Which of 10 crystals of three elements has a formation energy of -1.583 eV/atom, within 0.100 eV/atom? We calculate the formation energy with PBE in CP2K, one candidate at a time.

The mean atomic mass is already known for every candidate. Here it is:

| candidate | structure | mean atomic mass (u) |
|---|---|---|
| TiTa3C4 | C2/m | 79.85 |
| Pb2SeS | Cm | 131.36 |
| NbSiC2 | Ima2 | 36.25 |
| CoRu2W | P4/mmm | 111.23 |
| TaNb2Bi3 | Cm | 165.62 |
| Y2Si2O7 | P2_1/c | 31.45 |
| SrNiPt | Imma | 113.80 |
| YAlO3 | R3m | 32.78 |
| MgZn2S3 | P3m1 | 41.87 |
| CrMoO6 | Pmm2 | 30.49 |

Among crystals of three elements, a higher mean atomic mass mostly goes with a higher formation energy, according to earlier results. That helps us pick the next candidate.

Our first calculation is for TiTa3C4. It gives -0.801 eV/atom.

We are above the target. So we look for a lower mean atomic mass. MgZn2S3, at 41.87 u, gives -1.011 eV/atom.

The result is too high. We move to a lower mean atomic mass and take CrMoO6 (30.49 u). It gives -1.634 eV/atom.

The search is over after three runs: this crystal is the one we were looking for.